### Ga2B3P5 (Imm2): determination of the strain along [001] under uniaxial stress required for a specified minimum direct gap

At what strain along [001] under uniaxial stress does Ga2B3P5 (Imm2) have a minimum direct gap of 0.50 eV, within 0.01 eV? This is determined by calculation, using PBEsol in VASP. Only the settings -2.4, -1.2, 0 and +1.2 % are available for calculation.

A first calculation at 0 % yields 0.60 eV. The value is above the target. With only one point the direction is unknown, so we tried −1.2 %, which gives 0.55 eV.

On a linear estimate the target lies at roughly −2.4 %, so the next run was at −2.4 %. It gives 0.50 eV. That is close enough to the target, and the search stops at this point.